Progress on adjusting biaxial strain in the (001) plane to bring the volume per atom of TiAl (P4/mmm) to a target value

We want to find the biaxial strain in the (001) plane at which the volume per atom of TiAl (P4/mmm) comes to 15.87 Å³, to within 0.03 Å³, using PET-MAD-S 1.6 calculations in UPET. The available settings are -1.5, 0, +1.5 and +3 %, and any answer must come from this list.

Our first calculation was done at 0 %. It gives 16.10 Å³. Our current value was too high. Physics helps here: stretching a crystal usually gives it more volume. That fixes the side of the next setting, -1.5 %, and the run there gave 15.87 Å³. This lies close enough to the target value of 15.87 Å³, so no further runs are needed.